### What pressure brings the lattice parameter a of NbCrN2 (R-3m) to a target value

The question is at which pressure the lattice parameter a of NbCrN2 (R-3m) reaches 3.026 Å, within 0.002 Å. I answered it with calculations using PBEsol in VASP 6.6.1. The available runs are at 0, 5, 10, 15 and 20 GPa, and computing at any other setting was not possible.

At 0 GPa, the first calculation comes out at 3.038 Å. So far the result is too high, and pressure usually shortens the lattice parameters. That points to 5 GPa, and running it gave 3.026 Å. With that, the target is met within tolerance and no further runs are needed.